Target: a band gap of 0.66 eV, within 0.10 eV. Candidates: 11 crystals that contain magnesium. Method: LDA (VWN) in FLEUR MaX-R8.1, one calculation at a time. Before these calculations, the structures were relaxed with PBEsol. The table gives the mean atomic mass, known for all candidates.

```
candidate            mean atomic mass (u)
MgS (rock salt)                        28
Gd2MgGe2 (P4/mbm)                      97
CaMg2Sb2 (P-3m1)                       66
Mg2CdO3 (Immm)                         35
KMgP (P4/nmm)                          31
MgZn2Te3 (P3m1)                        90
MgCdAuSn (F-43m)                      113
MgSe (zinc blende)                     52
MgSc2AlAg4 (P4/mmm)                    72
MgBr2 (rutile)                         61
MgZnSe2 (R3m)                          62
```

The choice rests on earlier results for crystals that contain magnesium. In these, the band gap mostly falls as the mean atomic mass rises.

First candidate: Gd2MgGe2, giving 0.00 eV. The last result is too low. So a crystal with a lower mean atomic mass is next: MgSc2AlAg4, with 72 u. It gives 0.00 eV. The value falls short. The choice moves to a lower mean atomic mass: MgSe, at 52 u. It gives 2.41 eV. A straight line through the last two results puts the target at a mean atomic mass of about 67 u. Of the candidates left, CaMg2Sb2 comes nearest, at 66 u. It gives 0.69 eV. That is close enough to 0.66 eV. This crystal is the answer.